### Searching crystals that contain aluminium for a target formation energy

Which of 13 crystals that contain aluminium has a formation energy of -1.0774 eV/atom, within 0.1000 eV/atom? The formation energy is calculated with r2SCAN in VASP, one candidate at a time. The table lists the mean nearest-neighbour distance of every candidate, as known from earlier calculations.

| candidate | structure | mean nearest-neighbour distance (Å) |
|---|---|---|
| Al4CoPtRu2 | Cmmm | 2.54 |
| Y2ScAl3N6 | P3m1 | 2.00 |
| Mo2AlC | P6_3/mmc | 2.28 |
| ScAl2GeNO | R-3m | 2.13 |
| Al2PO5 | P-1 | 1.65 |
| AlGaS3 | Cc | 2.23 |
| La2ScAlO6 | P4/mmm | 2.07 |
| AlIn3As3N | P3m1 | 2.40 |
| AlGaBi2 | Pmc2_1 | 2.75 |
| CaAlIn | Imma | 3.06 |
| Al3Co2Ru | P4/mmm | 2.49 |
| AlNiCu2 | Heusler | 2.48 |
| ScAl2InN4 | P4mm | 2.01 |

Among crystals that contain aluminium, a larger mean nearest-neighbour distance has mostly gone with a higher formation energy in earlier results, and the choice follows this.

For CaAlIn, tried first, the formation energy comes out at -0.3886 eV/atom. Too high. Next is AlGaBi2, whose mean nearest-neighbour distance is smaller (2.75 Å). Result: 0.0046 eV/atom. The result for AlGaBi2 moved away from the target, against the rule of thumb, so mean nearest-neighbour distance is not all that counts. The search continues. To come down, the search turns to a smaller mean nearest-neighbour distance: AlIn3As3N (mean nearest-neighbour distance 2.40 Å) yields -0.2199 eV/atom. Too high, hence ScAl2GeNO, with mean nearest-neighbour distance 2.13 Å, which is smaller. It gives -1.4596 eV/atom. By a straight line through the last two results, the target lies at a mean nearest-neighbour distance of about 2.21 Å, so AlGaS3 (2.23 Å) is next: -1.0377 eV/atom. So this crystal is the one sought.